**Band gap of InCuGeSe4 (I-4) as a function of biaxial strain in the (001) plane**

At which biaxial strain in the (001) plane does the band gap of InCuGeSe4 (I-4) reach 0.644 eV, within 0.009 eV? Calculations with PBEsol in Quantum ESPRESSO answer this. Runs are available only at -2, -1, 0, +1 and +2 %.

The first run, at 0 %, gives 0.594 eV. Too low, but the direction is not yet known, so the next run is at +1 %. It gives 0.639 eV. This is within the tolerance. The search ends after two runs.